### Which of the crystals that contain molybdenum has the wanted formation energy

The target is a formation energy of −0.725 eV/atom, with a tolerance of 0.090 eV/atom. The candidates are 16 crystals that contain molybdenum. The formation energy comes from WC calculations in SIESTA, one crystal at a time. For each candidate, the mean nearest-neighbour distance is known from earlier calculations. The values follow.

| candidate | mean nearest-neighbour distance (Å) |
|---|---|
| MoP (NiAs type) | 2.4521 |
| ZrTiMo4N6 (P3m1) | 2.1646 |
| W3MoO12 (Pmm2) | 1.8277 |
| TiNbMoSi6 (P2) | 2.5386 |
| HfMo3N4 (P2/m) | 2.1812 |
| MoP (P6_3/mmc) | 2.4468 |
| W3Mo2Si10 (Fmmm) | 2.6008 |
| TiMoN2 (P6_3/mmc) | 2.1400 |
| TiMo (C2/m) | 2.5906 |
| Na2TiMoO6 (P4/mmm) | 2.0376 |
| TiMoN (Imma) | 2.0395 |
| Re3MoO12 (Pmmm) | 1.8715 |
| Ag3Mo5 (C2/m) | 2.5945 |
| Ti2MoN3 (P-3m1) | 2.1113 |
| TaCo6Mo (P4/mmm) | 2.5021 |
| ZrTi2MoSi4 (Pmmm) | 2.5811 |

Earlier data on crystals that contain molybdenum link the mean nearest-neighbour distance to the formation energy. A larger mean nearest-neighbour distance there mostly means a higher formation energy. This directs the search.

First candidate: TaCo6Mo, with a formation energy of −0.164 eV/atom. Too high. HfMo3N4 is chosen next for its smaller mean nearest-neighbour distance of 2.1812 Å. The result is −1.063 eV/atom. The result is below the target. The next candidate should have a larger mean nearest-neighbour distance. MoP (P6_3/mmc), at 2.4468 Å, gives −0.714 eV/atom. The search ends with this crystal, after three runs. Its result is within the tolerance.